### Searching among crystals of space group P2/m for a crystal with a chosen density of states at the Fermi level

Among 8 crystals of space group P2/m, one with a density of states at the Fermi level of 0.23 states/eV per atom within 0.02 states/eV per atom is sought. The calculations use PBE+D3(BJ) in GPAW, one candidate at a time.

Listed here is volume per atom for the candidates, as found in earlier calculations.

```
candidate  volume per atom (Å³)
TiSnSe2S2                21.854
NbPtSe2S2                20.366
VPtS4                    17.372
NbPtS4                   18.772
ZrSnSe4                  25.051
HfSnSe4                  25.134
TiSnSe4                  23.282
TaPtS4                   19.075
```

For crystals of space group P2/m, earlier results indicate that density of states at the Fermi level mostly falls where volume per atom is larger. The search uses this to pick candidates.

Starting with NbPtS4, the calculation gives 0.68 states/eV per atom. Since the result is too high, ZrSnSe4 is chosen next for its larger volume per atom of 25.051 Å³, and it gives 0.24 states/eV per atom. Here the result is within the tolerance around the target 0.23 states/eV per atom, so this is the crystal sought.